The question here is which pressure gives NbNiSi4 (F222) a lattice parameter b of 8.2074 Å, to within 0.0100 Å. Calculations with optB88-vdW, run in CP2K, are used to answer it. We can perform runs at 0, 2, 4, 6 and 8 GPa, but at no other settings.

A first calculation at 0 GPa returns 8.2809 Å. The value so far is too high. Since pressure usually shortens the lattice parameters, the next run moves to 2 GPa, which gives 8.2049 Å. This value satisfies the tolerance, so the protocol stops at this point.